### Locating a chosen quasiparticle mass enhancement among crystals that contain palladium

Calculations with PBEsol+DMFT, carried out in w2dynamics for one candidate after another, are used to find which of 16 crystals that contain palladium has a quasiparticle mass enhancement of 1.14 within 0.01. Relaxation of the crystal structures had been carried out with r2SCAN before the present calculations. DMFT describes the paramagnet at 600 K.

As a starting point, the maximum lasting d-shell moment of each candidate is taken from earlier calculations and shown in the table.

| candidate | structure | max. lasting moment of a d shell (μB) |
|---|---|---|
| ScPdSi | P-62m | 0.02 |
| InAuPd2 | P4/mmm | 0.01 |
| NiPdGe | P4/nmm | 0.02 |
| AuPd3 | Cmmm | 0.12 |
| In4CoPd | P4/mmm | 0.40 |
| NiCuPd2Sn4 | C2/m | 0.07 |
| Pd2W | I4/mmm | 0.01 |
| Pd3Sn | I4/mmm | 0.02 |
| In7Au4Pd | P-43m | 0.01 |
| LiPd2Sn | Heusler | 0.00 |
| PdPt3 | Cmmm | 0.10 |
| CoNiPd2Si4 | Pm | 0.08 |
| TiPd | Pmma | 0.31 |
| TaPd8 | I4/mmm | 0.03 |
| AlPd3 | Cu3Au type | 0.04 |
| AgPd | P4/mmm | 0.03 |

In the search that follows, one guide is the trend seen earlier for crystals that contain palladium: where the maximum lasting d-shell moment is larger, the quasiparticle mass enhancement is mostly larger as well.

The first candidate is InAuPd2, whose quasiparticle mass enhancement comes out at 1.01. This is too low, so a crystal with a larger maximum lasting d-shell moment comes next: AuPd3, with 0.12 μB. It gives 1.21. Fitting a straight line to the last two results gives about 0.08 μB as the maximum lasting d-shell moment for the target. With 0.08 μB, CoNiPd2Si4 is the nearest candidate left, and it comes out at 1.14. Here the target of 1.14 is met, and the crystal in question has been found after three runs.